Among 15 crystals of space group P2/c, one with a band gap of 3.926 eV (tolerance 0.200 eV) is wanted. Candidates are calculated singly with PBE in VASP.

Earlier calculations give the following values of formation energy for the candidates.

| candidate | formation energy (eV/atom) |
|---|---|
| YSbO4 | -2.394 |
| NaSbSe2 | -0.644 |
| YNbO4 | -3.208 |
| SrMgZnN2 | -0.497 |
| TaAuO4 | -1.490 |
| HfTiSi4 | -0.521 |
| CoNiCu2 | 0.048 |
| ScTaO4 | -3.202 |
| ZnSeO4 | -0.731 |
| SiGeSn2 | 0.175 |
| Zn2SO4 | -1.166 |
| YTaO4 | -3.285 |
| TiSiGe | -0.470 |
| TaInO4 | -2.360 |
| VInO4 | -1.982 |

In earlier results for crystals of space group P2/c, the band gap is mostly smaller where the formation energy is higher. The search relies on this within these crystals.

The first candidate is HfTiSi4, with a band gap of 0.000 eV. The value falls short. YTaO4, with a lower formation energy of -3.285 eV/atom, is tried next and gives 4.035 eV. The search therefore ends here, with this crystal as the one sought.